Which strain along [111] under uniaxial stress gives AlNi (CsCl type) the transverse strain I want

The question here is which strain along [111] under uniaxial stress gives AlNi (CsCl type) a transverse strain of -0.29 %, within 0.04 %. I calculated it with PBEsol in VASP 6.6.1. Runs are possible at -2, -1, +1 and +2 % and at no other settings.

At -2 % the result is 0.41 %. The result so far is too high. Since a crystal that is stretched in one direction usually shrinks across it, I moved to -1 %, which gives 0.20 %.

Drawing a straight line through the last two results puts the target near +1.3 %. So next is +1 %, giving -0.20 %. Right direction, not far enough yet. Next is +2 %, giving -0.40 %. I stopped here without a setting that works. The neighbours +1 % and +2 % give results on either side of -0.29 %, and neither falls within the tolerance. +1 % comes closest with -0.20 %. Interpolating linearly between them gives about +1.4 %.